We search 9 crystals of space group P4/nmm for a density of 6.2 g/cm³, allowing a deviation of 0.1 g/cm³. The calculations, one candidate at a time, use r2SCAN in the unnamed code.

The mean atomic mass of every candidate is known in advance and is given in the following table.

\begin{tabular}{lr}
\hline
candidate & mean atomic mass (u) \\
\hline
CaGaC & 40.60 \\
CrWAsO & 81.69 \\
SrCuTeF & 74.44 \\
CrWSbO & 93.40 \\
NiSiGe & 53.14 \\
CrWPO & 70.70 \\
BaZrN2 & 64.14 \\
TlAgTe & 146.62 \\
SrCdPF & 62.50 \\
\hline
\end{tabular}

Since earlier results for crystals of space group P4/nmm show that those with a higher mean atomic mass mostly have a higher density, we let the mean atomic mass guide our choice.

1. As a first candidate we take TlAgTe, which gives 8.2 g/cm³.
2. Too high. A crystal with a lower mean atomic mass should bring us closer, so we try CrWAsO with 81.69 u, which gives 7.8 g/cm³.
3. The result lies above the target. Following the rule of thumb, we pick a crystal whose mean atomic mass is lower, namely NiSiGe (53.14 u), and obtain 6.2 g/cm³.

With this result the search is over, because this crystal is the one being sought.